**Tuning the net spin moment per atom of Fe3Co7 (Amm2) by biaxial strain in the (001) plane**

For Fe3Co7 (Amm2), the biaxial strain in the (001) plane that gives a net spin moment per atom of 1.768 μB, within 0.008 μB, is sought with PBEsol calculations in GPAW. Only the settings -1, 0, +1 and +2 % are available for runs.

A first calculation at 0 % yields 1.746 μB. One run cannot tell which way raises the value. A run at +2 % gives 1.816 μB.

On a straight line through the last two points, the target lies at about +0.6 %. A run at the nearest setting, +1 %, gives 1.785 μB. The search ends without a match. The target of 1.768 μB falls between the results for 0 % and +1 %, both outside tolerance. +1 % comes closest with 1.785 μB, and linear interpolation puts the target at about +0.6 %.